We are looking among 13 crystals of three elements for one with a band gap of 0.57 eV, to within 0.07 eV. Each candidate is calculated separately with HSEsol in VASP 6.6.1. We did not relax the structures again here. They come from an earlier relaxation with rev-vdW-DF2. Each candidate's mean atomic mass is known in advance and given below.

| candidate | mean atomic mass (u) |
|---|---|
| Ge2Sb2S5 (P-3m1) | 61 |
| In2Hg3S6 (P3m1) | 93 |
| CdSnS2 (P4/nmm) | 74 |
| WSeS (P6_3mc) | 98 |
| GeSnS4 (P-3m1) | 53 |
| ZnSnSe2 (P-6m2) | 86 |
| TiFeCl6 (R3) | 40 |
| Ga4GeTe7 (P-3m1) | 104 |
| WSnTe4 (P-6m2) | 135 |
| PbTiO3 (P4mm) | 61 |
| GaInSe2 (I4cm) | 86 |
| TiMo2Se6 (P-3m1) | 79 |
| HfWTe4 (P2/m) | 145 |

To pick candidates we lean on earlier results for crystals of three elements: those with a higher mean atomic mass mostly have a smaller band gap. We start with PbTiO3, which gives 2.89 eV. To bring the value down we choose a higher mean atomic mass: WSnTe4 has 135 u and gives 0.00 eV. The result is below the target. We move to a lower mean atomic mass and pick Ga4GeTe7 (104 u), which gives 0.00 eV. That is too low, so next we take a crystal with a lower mean atomic mass: ZnSnSe2, whose mean atomic mass is 86 u. It gives 0.60 eV. This is close enough to the target of 0.57 eV, and the search ends with this crystal after four runs.